Among 13 crystals of space group Pm that contain tellurium, we want one whose mean nearest-neighbour distance is 2.67 Å, within 0.02 Å. The mean nearest-neighbour distance is calculated for each candidate in turn, with PET-MAD-S 1.6 in UPET. The table gives the mean atomic mass of each candidate, which is known in advance.

| candidate | mean atomic mass (u) |
|---|---|
| Mg4Te2SeS | 58 |
| ScGe4Bi3Te10 | 124 |
| Pb2TeS | 144 |
| Ge4Sn2Te4SeS | 96 |
| Mg2Zn2TeSeS2 | 56 |
| Hg4TeSe2S | 140 |
| Mg6TeSe3S2 | 48 |
| Cd4TeSeS2 | 90 |
| Zn4Hg4Te4Se3S | 115 |
| Mg3Zn5Te8 | 89 |
| Ge2TeS | 76 |
| Cs4Hg2Te3S | 135 |
| Sb2As2Te5Se | 111 |

Earlier results for crystals of space group Pm that contain tellurium show that a higher mean atomic mass mostly goes with a larger mean nearest-neighbour distance. We use that to guide the choice.

For the first candidate, Mg2Zn2TeSeS2, the mean nearest-neighbour distance is 2.45 Å.

The result is below target, so a higher mean atomic mass is called for. Ge4Sn2Te4SeS has 96 u and comes out at 2.79 Å.

A straight line through the last two results puts the target at a mean atomic mass of about 82 u. Of the crystals left, Ge2TeS comes nearest, at 76 u, and it gives 2.51 Å.

Linear estimate from the last two results: a mean atomic mass of about 87 u. Among the candidates left, Mg3Zn5Te8 is closest (89 u) and gives 2.67 Å.

The search is done, since this crystal is the match. Total: four runs.